# Search over biaxial strain in the (0001) plane for a given maximum zone-centre phonon frequency without LO shift of AlGa2As3 (P3m1)

The aim of this series of runs is to find the biaxial strain in the (0001) plane at which the maximum zone-centre phonon frequency without LO shift of AlGa2As3 (P3m1) reaches 369.78 cm⁻¹, within 0.80 cm⁻¹. Each run is a PBEsol calculation in VASP 6.6.1. Calculations in this data set can be run only at -1.5, 0, +1.5 and +3 %, and no intermediate settings are available.

At 0 %, the starting point, the calculation yields 363.78 cm⁻¹. Being too low, this first value calls for a second run to find the direction. At +3 % the result is 354.69 cm⁻¹.

Drawing a straight line through the two most recent results puts the target at about -2.0 %. The closest setting that can be used is -1.5 %, which gives 369.70 cm⁻¹. This is within the tolerance of the target, so the search ended here after three runs.